The share of Al replaced by Sc at which the density of AlN (zinc blende) reaches 3.25 g/cm³, within 0.01 g/cm³, is sought. It is determined by calculations with PBEsol in VASP. Only the settings 0, 25, 50, 75 and 100 % can be used for runs.

The first run, at 25 %, gives 3.32 g/cm³. Too high a value is obtained, and with one run alone the direction cannot be judged. A second run at 0 % gives 3.25 g/cm³. The tolerance is met, and no further runs are needed. In all, two runs were made.